# Searching crystals with the half-Heusler structure for a wanted elastic constant C44

Among 12 crystals with the half-Heusler structure, the task is to find one with an elastic constant C44 of 81.18 GPa, within 3.00 GPa. Candidates were run with LDA in VASP, one by one.

The formation energy of each candidate is known from earlier calculations and listed below.

| candidate | formation energy (eV/atom) |
|---|---|
| TiAlCu | -0.2044 |
| AlCuRh | -0.0952 |
| LiMgN | -0.9181 |
| CaLiBi | -0.7711 |
| AlCuAu | -0.1259 |
| HfNF | -2.7505 |
| AlCuAg | 0.0815 |
| NaAlGe | -0.0850 |
| HfRhP | -1.0621 |
| ZrPtGe | -1.0458 |
| HfRhBi | -0.6746 |
| PtMoSi | 0.0471 |

The choice is guided by earlier results for crystals with the half-Heusler structure. In these, crystals with a higher formation energy mostly have a lower elastic constant C44.

The first candidate is HfRhBi, whose elastic constant C44 comes out at 57.42 GPa.

The value falls short, which points to a crystal with a lower formation energy. Next is HfRhP (-1.0621 eV/atom), giving 80.51 GPa.

With 80.51 GPa, HfRhP lies within tolerance, so the search ends after two runs.